Which of these 10 films with (111) faces that contain gold comes to a surface energy of 0.95 J/m² within 0.03 J/m²? Candidates are taken one at a time, with EAM calculations in LAMMPS 22 Jul 2025.

From earlier work, the mean nearest-neighbour distance of each candidate is as follows.

| candidate | crystal structure | film | mean nearest-neighbour distance (Å) |
|---|---|---|---|
| CuAu3(111) | Cu3Au type | 9.2 Å | 2.6905 |
| NiAu3(111) | Cu3Au type | 6.8 Å | 2.7119 |
| AuPt3(111) | Cu3Au type | 6.9 Å | 2.7102 |
| Cu3Au(111) | Cu3Au type | 10.7 Å | 2.5884 |
| Au3Pt(111) | Cu3Au type | 7.0 Å | 2.8020 |
| Au(111) | bcc | 7.5 Å | 2.6629 |
| Au3Pd(111) | Cu3Au type | 7.0 Å | 2.7766 |
| AgAu3(111) | Cu3Au type | 4.7 Å | 2.7345 |
| Co3Au(111) | Cu3Au type | 6.3 Å | 2.5594 |
| Ag3Au(111) | Cu3Au type | 4.7 Å | 2.7581 |

Earlier results for films with (111) faces that contain gold show that those with a larger mean nearest-neighbour distance mostly have a lower surface energy, which guides the choice here.

First up is Au3Pt(111), which gives 0.62 J/m². The value falls short, so we pick AgAu3(111), with a smaller mean nearest-neighbour distance of 2.7345 Å. Result: 0.92 J/m². That is the one. Two runs in all.